The question addressed is which biaxial strain in the (110) plane brings the strain normal to the plane of MnFe3 (P4/mmm) to -1.766 %, within 0.200 %. Answers are obtained from PBE calculations carried out in VASP. Calculations are available only at the following settings: -2, -1, +1 and +2 %.

Starting at +2 %, one obtains -2.250 %.

So far the value is too low. It is known that a crystal that is stretched in a plane usually gets thinner across it. The search therefore moves to +1 %, and the result is -1.194 %. Although -1.766 % lies between the results for +1 % and +2 %, which are adjacent among the available settings, neither result falls within the tolerance. Of the two, +2 % comes closest, with -2.250 %. Interpolating linearly gives an estimate of about +1.5 %.